Searching crystals that contain oxygen for a target mean nearest-neighbour distance

This part records a search among 15 crystals that contain oxygen for a mean nearest-neighbour distance of 2.02 Å, within 0.01 Å. Each candidate was calculated on its own with PBEsol in GPAW.

The mean atomic mass of each candidate was already known. I list it below.

```
candidate   structure  mean atomic mass (u)
Hf2GeSnO8        Cmm2                    56
BaAl2PbO6      P4/mmm                    49
TiNbSn2O6        I4mm                    47
ZrTiCd2O6          R3                    46
ZrHf2TiO8        Pmm2                    52
SiO2           P6_222                    20
MgZnO2             Cm                    30
GeO2         I4_1/amd                    35
NiO              R-3m                    37
ScBiO3            R3m                    60
Hf2TiO6         P-3m1                    56
NaAgO          P4/nmm                    49
Ti2GeSnO8         R3m                    35
CdSnO3            R32                    56
BaSr2Ti3O9      P-3m1                    40
```

The choice of candidates follows earlier results for crystals that contain oxygen: there, those whose mean atomic mass is higher mostly have a mean nearest-neighbour distance that is larger as well.

1. First I calculated MgZnO2 and got 1.97 Å.
2. To bring the value up, I turned to a crystal with a higher mean atomic mass. That was Ti2GeSnO8, at 35 u, which gave 1.78 Å.
3. Ti2GeSnO8 did not follow the rule of thumb: its result moved away from the target. So the mean atomic mass is only part of the picture, and the search continued. Since the result was too low, the next candidate needed a higher mean atomic mass. I chose ZrHf2TiO8, with 52 u, and got 2.03 Å.

This crystal is the one I was looking for, so the search ends here.